The uniaxial strain along z is sought at which InAs (zinc blende) has an energy above the undeformed crystal of 0.8 meV/atom within 0.2 meV/atom. Each run is an r2SCAN calculation in the unnamed plane-wave code. Calculations are available only at -3, -2.5, -2, -1.5, -1 and -0.5 %.

Starting at -3 % gives 6.7 meV/atom. So far the value is too high, and the energy rises as the crystal is deformed further. This points to -2 %, which gives 2.9 meV/atom. Moving further in the same direction, a run at -1.5 % gives 1.6 meV/atom. The change went the right way but not far enough. At -0.5 %, further on, the result is 0.2 meV/atom. The results at -1.5 % and -0.5 % bracket the target. A run at -1 %, between them, gives 0.7 meV/atom. The result is within the tolerance, so the search stops here, after five runs.

Below, the same runs appear in the order in which they were carried out.

| strain (%) | energy above the undeformed crystal (meV/atom) |
|---|---|
| -3 | 6.7 |
| -2 | 2.9 |
| -1.5 | 1.6 |
| -0.5 | 0.2 |
| -1 | 0.7 |